Runs with MACE-MPA-0 in MACE 0.3.16 determine at which strain along [0001] under uniaxial stress the uniaxial stress of CdSnPb2Se4 (R3m) equals -0.3 GPa, within 0.1 GPa. Only the settings -1.6, -0.8, +0.8 and +1.6 % are available for runs.

A first run at +0.8 % returns 0.3 GPa.

Because more stretching needs more tensile stress, a result that is too high points to -0.8 % as the next setting. That run gives -0.3 GPa.

This value falls within the tolerance, and the search concludes.